**Search over biaxial strain in the (001) plane for a target band gap of Cs2SnCl6 (Fm-3m)**

At which biaxial strain in the (001) plane does Cs2SnCl6 (Fm-3m) reach a band gap of 2.39 eV, within 0.01 eV? This is determined by calculations with PBEsol in GPAW 26.7.0. No runs are provided outside the set -3, -2, -1 and 0 %.

Run 1: 0 %, result 2.59 eV. -2 % is run second. The first run used an extreme setting and gave too high a value, which leaves only settings on one side. The value for -2 % is 2.47 eV.

The last two runs, joined by a straight line, give an estimate of -3.3 %. At -3 %, the nearest setting available, the result is 2.40 eV. That lies within the tolerance, so no further runs are made.